### Searching among crystals of space group R32 for a crystal with a chosen mean nearest-neighbour distance

The aim is to find which of 11 crystals of space group R32 has a mean nearest-neighbour distance of 2.5683 Å, within 0.0200 Å, calculating one candidate at a time with AM05 in VASP.

Each candidate comes with a known mean atomic mass, listed here.

```
candidate	mean atomic mass (u)
W5Mo3	151
Ta2NbN3	83
SrTiFe2O6	34
SrTiIn2O6	46
SrSc2TiO6	32
SrTiBi2O6	65
Ti3W5	133
Nb3W5	150
TaNb2N3	68
TaNb2C3	67
SrLa2TiO6	51
```

Among crystals of space group R32, a higher mean atomic mass has mostly gone with a larger mean nearest-neighbour distance in earlier results, and the choice here follows this.

A first calculation on SrTiIn2O6 yields 2.0017 Å.

Since the result is too low, Nb3W5 is chosen next for its higher mean atomic mass of 150 u, and it gives 2.6167 Å.

Since the result is above the target, Ti3W5 is chosen next for its lower mean atomic mass of 133 u. Its result is 2.5756 Å.

That matches 2.5683 Å closely enough, so the search stops after three runs.